Goal: the biaxial strain in the (001) plane at which CaHf2O5 (Cmcm) has a band gap of 5.120 eV, within 0.010 eV. Calculations with r2SCAN+rVV10 in VASP. All structures had been relaxed with r2SCAN before these calculations. The settings are limited to -1.5, -0.75, 0, +0.75 and +1.5 %.

Run 1, at 0 %, gives 5.248 eV. Too high, and the direction is not yet known, so a second run at +1.5 %: 5.121 eV. This is within tolerance, and the search ends after two runs.